## Selecting from films that contain titanium by density of states near the Fermi level

We look for a crystal among 14 films that contain titanium with a density of states near the Fermi level of 0.922 states/eV per atom, to within 0.030 states/eV per atom. Each candidate is calculated separately, using PBEsol in VASP. For each candidate, the mean nearest-neighbour distance is already available from earlier calculations. The values are as follows.

| candidate | crystal structure | film | mean nearest-neighbour distance (Å) |
|---|---|---|---|
| Ti2VC3(001) | Immm | 18.0 Å | 2.076 |
| TiTaRu2(110) | P4/mmm | 4.3 Å | 2.544 |
| TiTaSi4(001) | P2/c | 4.1 Å | 2.444 |
| TiN(11-20) | WC type | 5.7 Å | 1.985 |
| Hf2TiC3(001) | Immm | 19.1 Å | 2.202 |
| Ti2NbN3(110) | I4/mmm | 8.6 Å | 2.065 |
| TiCoCu2(110) | P4mm | 4.3 Å | 2.338 |
| TiTa2(110) | – | 14 Å, Ti at the surface | 2.741 |
| TiAg(100) | P4/nmm | 7.2 Å | 2.738 |
| TiW2(11-20) | CdI2 type | 11.1 Å | 2.650 |
| HfTiN(010) | Cmmm | 7.5 Å | 2.106 |
| TiNiSi(100) | Pnma | 9.1 Å | 2.356 |
| TiVCN(110) | P4/mmm | 4.1 Å | 1.994 |
| Hf3Ti2C5(010) | Immm | 6.8 Å | 2.190 |

Among films that contain titanium, a larger mean nearest-neighbour distance has mostly gone with a higher density of states near the Fermi level in earlier results, and the search uses this to choose the next candidate.

We start with TiNiSi(100), which gives 0.657 states/eV per atom.

The result is below the target. We move to a crystal with a larger mean nearest-neighbour distance, TiTaRu2(110) at 2.544 Å, and obtain 0.796 states/eV per atom.

Fitting a straight line to the last two results places the target at a mean nearest-neighbour distance of about 2.714 Å. TiAg(100), at 2.738 Å, is the closest of those left, and its result is 0.925 states/eV per atom.

This is the crystal the search was looking for.